At which share of Sn replaced by Zr does the lattice parameter a of GeSn3O8 (P2/m) reach 4.796 Å, within 0.004 Å? Calculations with SevenNet-l3i5 in SevenNet answer this. Runs are possible only at the following settings: 0, 33.3, 66.7 and 100 %.

The search starts at 100 %, with a result of 4.810 Å.

Run one, at the limit of the range, gave too high a value, which leaves the settings on one side. Of these, 33.3 % is next and yields 4.765 Å.

A linear estimate through the last two results gives about 79 %. Nearest available is 66.7 %: 4.796 Å.

This meets the target within the tolerance. The search ends after three runs.